**Matching a target effective hole mass within crystals that contain lithium**

I search 12 crystals that contain lithium for an effective hole mass of 2.2 mₑ ± 0.1 mₑ, calculating one candidate after another with LDA in VASP 6.6.1. Before these calculations, all structures were relaxed with PBE.

The table below lists the band gap of every candidate, taken from earlier calculations.

```
candidate   structure  band gap (eV)
LiGaAsI           R3m           0.56
Li2TaSbO6         R-3           2.81
Li2TaAsO6         R-3           2.55
Li2TaPO6          R-3           3.45
Na5LiS6          Amm2           0.57
Li2TaNbSe6         R3           0.32
LiInAg6O4        R-3m           0.65
Li2MgSi2O6        R-3           3.39
CaLi2Si2O6        R-3           3.05
Li2TaNbS6          R3           0.77
Cs2LiSbBr6       Amm2           0.50
Li2TaNbO6         R-3           2.70
```

Earlier results for crystals that contain lithium show that those with a larger band gap mostly have a larger effective hole mass. I use this to guide the choice. First, LiGaAsI: 0.1 mₑ. Below the target, so the next candidate should have a larger band gap. Li2TaSbO6, at 2.81 eV, gives 2.2 mₑ. This crystal meets the target, which ends the search after two runs.